Sought: the pressure at which LaCd (CsCl type) has a volume per atom of 28.78 Å³, within 0.10 Å³. Calculated with PET-OMAD-S in UPET. The available settings are limited to 0, 1, 2 and 3 GPa.

First run at 0 GPa: 29.04 Å³. The value so far is too high. Since pressure lowers the volume per atom, the next run uses 1 GPa, which gives 28.44 Å³. The search ends without a match. The results for 0 GPa and 1 GPa, which are neighbours, bracket 28.78 Å³, yet both fall outside the tolerance. The closest is 0 GPa at 29.04 Å³, and linear interpolation puts the target near 0.4 GPa.